Which of 10 crystals of space group P2_1/m had a minimum direct gap of 1.503 eV, within 0.100 eV? To find out, we calculated the minimum direct gap of one candidate at a time, using r2SCAN+rVV10 in VASP 6.6.1. We did not relax the structures in this step. They had already been relaxed with r2SCAN+D3(BJ).

To guide the search, we used the mean atomic mass, which was already known for all candidates. The table below gives it.

\begin{tabular}{lr}
\hline
candidate & mean atomic mass (u) \\
\hline
SnSeS & 77 \\
SbPO4 & 36 \\
ZrSe3 & 82 \\
Mo2SeS3 & 61 \\
CdSnO2 & 66 \\
SbAsO4 & 43 \\
BiSbTe2Se & 133 \\
MgSnO2 & 44 \\
ZnSnO2 & 54 \\
ZrS3 & 47 \\
\hline
\end{tabular}

We used a trend seen in earlier results for crystals of space group P2_1/m: those with a higher mean atomic mass mostly had a smaller minimum direct gap. This guided which candidate we picked.

Our first calculation was for SnSeS, which gave 1.280 eV. The last value was too low, so we looked for a lower mean atomic mass. With 66 u, CdSnO2 fit, and it gave 1.164 eV. The calculation for CdSnO2 moved away from the target. This went against the rule of thumb, so the mean atomic mass did not tell the whole story. The search continued. Since the value was too low, the next candidate needed a lower mean atomic mass. We took Mo2SeS3 (61 u), which gave 1.534 eV. The search was finished. Mo2SeS3 had a value of 1.534 eV, which met the target of 1.503 eV, after three runs.